To find at which pressure the lattice parameter a of B6P (R-3m) comes to 5.920 Å, within 0.002 Å, we ran calculations with LDA in Quantum ESPRESSO. The available settings are limited to 0, 1.5, 3 and 4.5 GPa, and no runs are possible between or beyond them.

A first run at 3 GPa gives 5.908 Å. So far the result is too low. It is known that pressure usually shortens the lattice parameters, and this points to 1.5 GPa as the next setting. That run gives 5.920 Å. That is within the accepted range of the target, so the search finishes here.